## Picking one of the crystals that contain fluorine by its minimum direct gap

Using HSE03 in VASP, the minimum direct gap of 9 crystals that contain fluorine is calculated one at a time until one comes to 2.304 eV, within 0.300 eV. I should mention that the geometries were relaxed with LDA before these calculations were done.

The mean atomic mass of each candidate is already known and is listed below.

| candidate | structure | mean atomic mass (u) |
|---|---|---|
| BaAuTeF | P4/nmm | 120.22 |
| BaAgTeF | P4/nmm | 97.95 |
| NaF | rock salt | 20.99 |
| LiF | rock salt | 12.97 |
| NaBrF | I4/mmm | 40.63 |
| BaCuTeF | P4/nmm | 86.87 |
| KF | rock salt | 29.05 |
| CsBrF | I4/mmm | 77.27 |
| LiBrF | I4/mmm | 35.28 |

For crystals that contain fluorine, earlier results suggest that the mean atomic mass and the minimum direct gap mostly move in opposite directions: a higher mean atomic mass tends to mean a smaller minimum direct gap. I chose the candidates with this in mind.

I started with BaAuTeF, which gave 1.238 eV. The value is too low, so the next choice was BaAgTeF, whose mean atomic mass is lower at 97.95 u. It came out at 2.451 eV. Since that is close enough to 2.304 eV, this crystal is the one the search was meant to find, and the search ends after two runs.